Screening crystals with the cubic Laves structure for a given shear modulus

This section looks for a shear modulus of 41 GPa, within 2 GPa, among 10 crystals with the cubic Laves structure. We compute the shear modulus of each candidate separately, with MACE-MPA-0 in MACE 0.3.16. Earlier calculations give the mean nearest-neighbour distance of each candidate. The table lists these values.

<table>
<tr><th>candidate</th><th>mean nearest-neighbour distance (Å)</th></tr>
<tr><td>LuMg2</td><td>3.1568</td></tr>
<tr><td>CaAl2</td><td>2.9836</td></tr>
<tr><td>BaAl2</td><td>3.1892</td></tr>
<tr><td>SrAl2</td><td>3.0931</td></tr>
<tr><td>NbZn2</td><td>2.6702</td></tr>
<tr><td>ErAl2</td><td>2.9295</td></tr>
<tr><td>ZrCo2</td><td>2.5924</td></tr>
<tr><td>ThRu2</td><td>2.8730</td></tr>
<tr><td>KSb2</td><td>3.4352</td></tr>
<tr><td>V2W</td><td>2.6210</td></tr>
</table>

In earlier results for crystals with the cubic Laves structure, the mean nearest-neighbour distance and the shear modulus mostly move in opposite directions. A larger mean nearest-neighbour distance thus points to a lower shear modulus. This guides the choice.

The search begins with BaAl2, which gives a shear modulus of 30 GPa. This is too low. So a crystal with a smaller mean nearest-neighbour distance is next: SrAl2, with a mean nearest-neighbour distance of 3.0931 Å. It gives 35 GPa. The last two results suggest, on a straight line, a mean nearest-neighbour distance of about 2.9778 Å. So CaAl2 comes next, with 2.9836 Å. It gives 41 GPa. This is the crystal that was sought.